# Which of the crystals that contain silicon has the wanted band gap

Which of 14 crystals that contain silicon gives a band gap of 2.685 eV? We accept results within 0.200 eV. Calculations use PBEsol+D3(BJ) in GPAW, one candidate at a time. The crystal structures were relaxed beforehand with PBE. Each candidate comes with a known mean atomic mass, shown here.

```
candidate,structure,mean atomic mass (u)
Si5Ge3SnC3,P3m1,42.8
MgZnSi2O6,R3,24.2
Si2GeN4,Cc,26.4
ZnAl6SiN8,Pm,23.0
SiGeAs8C4,P-43m,53.4
MgZnSiO4,Imma,26.0
SiO2,P3_221,20.0
ZnAg2SiSe4,I-4,78.1
SiGeO4,P-42_1m,27.5
MgSiP2,Pna2_1,28.6
SiGeO4,C222_1,27.5
ZnSiBiP,R3m,83.4
SnSiO4,Cmmm,35.1
MgZnSiGeO6,R3,28.6
```

The choice is guided by earlier results for crystals that contain silicon. They show that a higher mean atomic mass mostly comes with a smaller band gap.

We start with Si2GeN4. The result is 3.162 eV. Above target. The next choice is SnSiO4, with a higher mean atomic mass of 35.1 u. Its result is 1.756 eV. Too low. We move to a lower mean atomic mass and try SiGeO4 (P-42_1m) (27.5 u). The result is 2.585 eV. The result is close enough to the target. So this crystal is the one we wanted.